This section looks for one among 11 point defects in crystals that contain oxygen with a substitution energy of 4.5 eV, within 0.2 eV. Candidates are calculated one at a time with PET-OMat-S in UPET 0.3.1.

Below, the change in volume per atom of each candidate is given. All values stem from earlier calculations.

| candidate | crystal structure | defect | change in volume (%) |
|---|---|---|---|
| In2Ge2O7 | C2/m | Si-doped, cell of 33 atoms | −5.07 |
| Ti4Bi2O11 | C2/m | Pb-doped, cell of 34 atoms | 0.67 |
| ZrO2 | rutile | La-doped, cell of 24 atoms | 4.51 |
| AlBi3O6 | R3 | Ge-doped, cell of 30 atoms | 1.09 |
| Ba2TaAlO6 | P4/mmm | Cd-doped, cell of 40 atoms | 7.27 |
| Zr3SiO8 | Cmmm | Sb-doped, cell of 24 atoms | 0.57 |
| SnSiO4 | P-42_1m | Bi-doped, cell of 24 atoms | 3.63 |
| MgZnCd2S2O2 | Amm2 | Cl-doped, cell of 32 atoms | 1.81 |
| Li6ZnO4 | P4_2/nmc | Ga-doped, cell of 44 atoms | 0.53 |
| Lu2O3 | P-3m1 | Hf-doped, −1.5% biaxial strain in the (0001) plane, cell of 30 atoms | −0.15 |
| HfSnO4 | P-42_1m | Er-doped, cell of 24 atoms | 2.54 |

For point defects in crystals that contain oxygen, a larger change in volume per atom mostly goes with a higher substitution energy. The search uses this as a guide.

Hf-doped Lu2O3 is the first candidate. Its substitution energy is 1.2 eV. This falls short of the target. The next crystal, La-doped ZrO2, has a larger change in volume per atom of 4.51 %. Its result is 3.0 eV. The value is too low. So the search moves to a larger change in volume per atom. The next candidate is Cd-doped Ba2TaAlO6 (7.27 %), which gives 4.6 eV. Cd-doped Ba2TaAlO6 gives 4.6 eV, which meets the target.